To find the strain along [001] under uniaxial stress at which HfNb2VO8 (Cmmm) attains a maximum atomic spin moment of 1.66 μB, within 0.01 μB, we performed a series of PBEsol calculations with GPAW 26.7.0. Since runs are possible only at -0.8, 0, +0.8 and +1.6 %, the answer is restricted to these values.

The first calculation, at +0.8 %, gives 1.69 μB. Being too high, this result called for a second run to establish the direction of change. At -0.8 %, we obtain 1.63 μB. From a linear estimate through the previous two runs, the target should lie at about 0.00 %. The closest setting that can be used is 0 %, and it gives 1.66 μB. This value lies within the tolerance, so the search was complete after three runs.